Finding a crystal with a given effective electron mass among crystals that contain indium

Calculations with PBE in PySCF were run on 10 crystals that contain indium, one at a time, to find one whose effective electron mass reached 0.084 mₑ within 0.010 mₑ.

The band gap of each candidate was already known from earlier calculations:

| candidate | band gap (eV) |
|---|---|
| KIn2AgTe4 (I-4) | 0.4 |
| ScInO3 (P3m1) | 2.0 |
| AlIn2AsP2 (P3m1) | 0.4 |
| AlGaInAsP2 (Pmm2) | 1.0 |
| ScInN2 (Pmmn) | 1.7 |
| Al3InN4 (Pm) | 2.1 |
| Al2GaInN4 (P3m1) | 1.2 |
| AlGaIn2O6 (P-6m2) | 1.6 |
| KIn2AgS4 (I-4) | 0.9 |
| AlInB2N4 (P3m1) | 0.7 |

Previous results for crystals that contain indium had shown that the effective electron mass was mostly larger where the band gap was larger. This was used to pick candidates.

Run 1 was on KIn2AgS4. The effective electron mass came to 0.178 mₑ. Above target, so the search went to KIn2AgTe4, whose band gap of 0.4 eV is smaller. Result: 0.086 mₑ. The value fell within the tolerance, so the search ended with this crystal.